PBEsol calculations in the unnamed plane-wave code locate the pressure that gives Zn2CdSe2S (P3m1) a maximum zone-centre phonon frequency without LO shift of 319.90 cm⁻¹, within 0.50 cm⁻¹. The available runs cover 0, 0.5, 1 and 1.5 GPa and no settings in between.

The search begins at 0 GPa, which gives 309.93 cm⁻¹. The first run takes the outermost setting and undershoots the target. With settings available on one side only, 0.5 GPa comes next and produces 313.29 cm⁻¹.

A linear estimate from the last two results points to roughly 1.48 GPa, so the next run goes to 1.5 GPa, the closest available setting, and returns 320.05 cm⁻¹. That meets the target of 319.90 cm⁻¹ within the tolerance, and the search stops.